Finding the pressure that gives FePdAs2Se2 (P2_1) a chosen band gap

Our question: at what pressure does the band gap of FePdAs2Se2 (P2_1) reach 0.466 eV, within 0.005 eV? We answer it with r2SCAN calculations in VASP 6.6.1. Keep in mind where the structures come from. They were relaxed earlier with PBEsol. We can only run the calculation at a fixed set of settings. These are 0, 2.5, 5, 7.5 and 10 GPa.

We start at 0 GPa. The result is 0.422 eV.

We started at the extreme setting. The value was too low. So we can only move in one direction, and 2.5 GPa comes next. It gives 0.467 eV.

This is within the tolerance, and the search ends. In total we made two runs.